## Log: strain normal to the plane of Mg3Zn2Cd3O8 (Pmm2) as a function of biaxial strain in the (001) plane

Question for this entry: at which biaxial strain in the (001) plane does the strain normal to the plane of Mg3Zn2Cd3O8 (Pmm2) come to −2.09 % (within 0.20 %)? I answer it with PBE runs in VASP 6.6.1. My runs have to be done at one of -3, -1.5, +1.5 and +3 %.

At −3 % the result is 2.71 %. So far the result is too high. I know that a crystal that is stretched in a plane usually gets thinner across it, so the next setting to try was −1.5 %. It gave 1.27 %. The linear estimate from the last two runs is about +2.0 %. I used +1.5 %, the closest setting, and got −1.14 %. The last two runs, joined by a straight line, point to about +2.7 %. The closest I can take is +3 %, which gives −2.17 %. +3 % gives −2.17 % and meets the target of −2.09 %. Total: four runs.